Transverse strain of MnCoB2 (Pmn2_1) as a function of strain along [100] under uniaxial stress

At which strain along [100] under uniaxial stress does the transverse strain of MnCoB2 (Pmn2_1) come to -0.347 %, within 0.030 %? Runs with PET-OMat-S in UPET 0.3.1 were made to find out. Runs were possible only at the following settings: -1, -0.5, +0.5 and +1 %.

At -0.5 %, the first run gave 0.169 %. The result up to this point was too high, and a crystal that is stretched in one direction usually shrinks across it. The search therefore went on with +0.5 %, which gave -0.168 %.

A linear estimate from the last two runs put the target at about +1.03 %. The run was made at +1 %, the nearest available, and gave -0.331 %. The search closed at +1 %, where the value of -0.331 % met the target of -0.347 %.